**Adjusting thickness of a film with (001) faces to reach a target work function for Ir (fcc)**

Goal: a work function of 5.811 eV for Ir (fcc), within 0.010 eV, by adjusting the thickness of a film with (001) faces. All runs use r2SCAN in VASP. The crystal structures used here had been relaxed beforehand with PBEsol. Only the following settings can be used for a run: 3.8, 7.7, 11.5 and 15.3 Å.

At 7.7 Å, the first calculation yields 5.670 eV. The value is below the target. With a single run I cannot tell which direction raises it, so I try 11.5 Å next and get 5.657 eV. Since the result moved away from the target, I go the other way, to 3.8 Å, and get 5.812 eV. That is within the tolerance, so the search stops here.